### Which of the crystals that contain yttrium has the wanted effective hole mass

We are looking for a crystal among 14 crystals that contain yttrium whose effective hole mass is 2.1 mₑ, give or take 0.1 mₑ. Each candidate is calculated separately with PBE in VASP 6.6.1. We did not relax the structures with the same method. They had already been relaxed with PBEsol.

Earlier calculations give the band gap for each of the candidates, as listed below.

```
candidate,band gap (eV)
YSc2Ga2N5 (R-3m),1.0
Y3ScGa4In4N12 (P3m1),1.3
YAl2N3 (Cmc2_1),2.3
YAlO3 (Imma),4.4
YInO3 (R3c),2.8
Y2Sc4GaInN8 (Fmm2),0.7
YScO3 (P3m1),3.7
Y4Sc2GaInN8 (Cm),0.8
YScNb2O8 (P2),3.3
Y2Sc3InN6 (Cm),0.7
YSc2InN4 (Cmme),0.7
La4Y2O9 (R3),4.0
LaYNb2O8 (C2),3.6
YScTaNbO8 (P2),3.7
```

Within crystals that contain yttrium, earlier results link the two properties. Crystals with a larger band gap mostly have a larger effective hole mass, and we pick the next candidate with this in mind. Our first candidate, Y3ScGa4In4N12, gives an effective hole mass of 0.7 mₑ. The value is below the target, so we go to a larger band gap. La4Y2O9, with 4.0 eV, gives 2.5 mₑ. A linear estimate from the last two results points to a band gap of roughly 3.4 eV. The closest candidate left is YScNb2O8, at 3.3 eV, which gives 2.4 mₑ. Too high. We pick YInO3, whose band gap is smaller at 2.8 eV, and obtain 2.1 mₑ. This is the crystal we were looking for, so the search stops here.